# Reaching a target minimum direct gap in LiTaO3 (R3c) by adjusting the biaxial strain in the (0001) plane

For LiTaO3 (R3c), the aim is a minimum direct gap of 3.755 eV, within 0.008 eV. The biaxial strain in the (0001) plane is varied, and each setting is calculated with PBE in Quantum ESPRESSO. Runs can be carried out at 0, +1.2, +2.4 and +3.6 %, and at no other setting.

A first run at 0 % gives 3.773 eV. The first run used an extreme setting, and its value was too high. Only settings on one side therefore remain. The next run uses +1.2 %. It gives 3.735 eV. The search ends without a setting inside the tolerance. The target of 3.755 eV falls between the results for the adjacent settings 0 % and +1.2 %. The better of these is 0 %, which gives 3.773 eV. Interpolating linearly between them gives roughly +0.6 %.